Setting the volume per atom of Si3Sn (R3m) by varying the share of Si replaced by Pb

Calculations with PBE in VASP 6.6.1 are used to find the share of Si replaced by Pb at which the volume per atom of Si3Sn (R3m) equals 24.9 Å³ within 0.5 Å³. The choice is limited to 0, 16.7, 50, 83.3 and 100 %, since calculations are possible at these settings and at no others.

At 100 %, the first calculation gives 42.2 Å³. The opening run, at the extreme setting, gave a value above the target. That leaves settings on a single side, and 83.3 % came next, with a result of 38.8 Å³. A linear estimate puts the target at roughly 15 %, so the next run is at 16.7 %, the closest setting. It gives 26.5 Å³. Still short of the target in the right direction, the search continues at 0 %. It gives 24.0 Å³. No available setting meets the tolerance. The target of 24.9 Å³ falls between the results of the adjacent settings 0 % and 16.7 %, with 0 % the closer at 24.0 Å³. By linear interpolation the target would be reached at about 6 %.

For reference, the runs described so far are listed below in the order of their execution.

```
share replaced (%)  volume per atom (Å³)
100                                 42.2
83.3                                38.8
16.7                                26.5
0                                   24.0
```